The question is which of 12 crystals that contain tin has a mean nearest-neighbour distance of 1.718 Å, within 0.030 Å. The mean nearest-neighbour distance is calculated for one candidate at a time with GFN1-xTB in tblite. Each candidate comes with a known mean atomic mass, listed here.

| candidate | structure | mean atomic mass (u) |
|---|---|---|
| Si8GeSn3 | Cm | 54 |
| Ge3SnC4 | R-3m | 48 |
| Ge5Sn2Pb | R3m | 101 |
| SiGe7Sn2C10 | C2 | 45 |
| SiGe6Sn | Cm | 73 |
| Si2SnC5 | P3m1 | 29 |
| Ge5Sn2C | P3m1 | 77 |
| Si5Sn | Pm | 43 |
| Ge5Sn3 | P3m1 | 90 |
| Si2Ge9Sn | P3m1 | 69 |
| Si3GeSn2 | Imm2 | 66 |
| SiSn3 | P-4m2 | 96 |

Earlier results for crystals that contain tin show that those with a higher mean atomic mass mostly have a larger mean nearest-neighbour distance, which helps guide the choice of the next candidate.

The first candidate is Ge5Sn2Pb, and its mean nearest-neighbour distance comes out at 2.591 Å. The result is too high, so a crystal whose mean atomic mass is lower comes next. That is Si5Sn (43 u), which gives 2.431 Å. Being too high, this calls for a candidate with a mean atomic mass that is lower. Si2SnC5, at 29 u, gives 1.731 Å. This is the one we were after, which ends the search after three runs.